Which of the 12 crystals of two elements has a band gap of 2.4 eV, within 0.2 eV? We calculate the band gap of one candidate after another with LDA in the unnamed plane-wave code. Each candidate's mean atomic mass is known already. These values are listed below.

```
candidate         mean atomic mass (u)
NaI (rock salt)                  74.95
HfO2 (Pbca)                      70.16
SnBi3 (I4/mmm)                  186.41
BeO (wurtzite)                   12.51
TiPd3 (Pm-3m)                    91.78
SrO2 (I4/mmm)                    39.87
PtAs2 (pyrite)                  114.97
HfN (rock salt)                  96.25
ZnS (P3m1)                       48.72
PtGe (Pnma)                     133.86
AlRu (CsCl type)                 64.03
ZrO2 (Pnma)                      41.07
```

For crystals of two elements, earlier results indicate that the mean atomic mass and the band gap mostly move in opposite directions, with a higher mean atomic mass going with a smaller band gap. We let this guide the search. The search starts with AlRu, for which the result is 0.0 eV. Since the result is below the target, we turn to a crystal with a lower mean atomic mass, namely SrO2 (39.87 u). It gives 2.5 eV. The search is thus finished after two runs, since this crystal is the one we set out to find.